### Matching a wanted ionisation energy among films with (110) faces that contain silicon

Our goal is a crystal with an ionisation energy of 4.168 eV, within 0.100 eV, among 9 films with (110) faces that contain silicon. With PBEsol in the unnamed code, we calculate one candidate at a time until we find one. Earlier calculations already give the mean nearest-neighbour distance for each candidate, as listed in the following table.

```
candidate      crystal structure    film  mean nearest-neighbour distance (Å)
Sc2Si2O7(110)               C2/m   5.1 Å                               1.7061
SiGeO4(110)               I4_1md   4.3 Å                               1.7419
CdSiP2(110)                I-42d  10.0 Å                               2.2960
Si4GeC(110)                  P-1  13.8 Å                               2.0055
Lu2Si2O7(110)               C2/m  15.8 Å                               1.7304
Cu2SiS3(110)              Cmc2_1  16.3 Å                               2.1559
HfTiSi4(110)                F222   6.3 Å                               2.4817
MgSiO3(110)                 Cmcm   7.7 Å                               1.7677
TiPdSi(110)         half-Heusler   8.2 Å                               2.4494
```

For films with (110) faces that contain silicon, earlier results suggest that a larger mean nearest-neighbour distance mostly goes with a lower ionisation energy. This trend helps us decide which candidate to try next. The first candidate is Sc2Si2O7(110), and the calculation gives 6.987 eV. Because the value is above the target, we look for a larger mean nearest-neighbour distance and take CdSiP2(110) (2.2960 Å). Its result is 5.484 eV. Too high. A crystal with a larger mean nearest-neighbour distance should bring us closer, so we try HfTiSi4(110) with 2.4817 Å, which gives 4.079 eV. With this result the search is over, because this crystal is the one being sought.